# Choosing a crystal with a set band gap from a group of crystals of three elements

Among 12 crystals of three elements, the aim was to find one with a band gap of 3.265 eV, within 0.200 eV. Each candidate was calculated separately with PBE0@PBE in GPAW. The crystal structures used here had been relaxed beforehand with PBEsol. The table below gives the mean atomic mass of every candidate, which was known before the search.

\begin{tabular}{lrr}
\hline
candidate & structure & mean atomic mass (u) \\
\hline
ZrSiC2 & Cm & 35.83 \\
Ba2BeO3 & Cmce & 55.28 \\
Ga5As3P2 & Cm & 63.53 \\
AlNO4 & P2\_1 & 17.50 \\
AlBN2 & R3m & 16.45 \\
Y2WO6 & Ccce & 50.85 \\
Sn2OF2 & P4\_2/nmc & 58.28 \\
AlNO4 & P3\_221 & 17.50 \\
Zn3Se2S & I-4m2 & 64.36 \\
ZrGeO4 & P-4m2 & 37.98 \\
BPO4 & P1 & 17.63 \\
MgSiN2 & I-42d & 20.10 \\
\hline
\end{tabular}

For crystals of three elements, earlier results had shown that a higher mean atomic mass mostly went with a smaller band gap. The next candidate was chosen with this in mind. First, Ba2BeO3 was calculated, giving a band gap of 5.220 eV. To bring the value down, a candidate with a higher mean atomic mass was needed. The choice was Zn3Se2S, at 64.36 u, and its result was 3.339 eV. This was the crystal that was being looked for, so the search ended.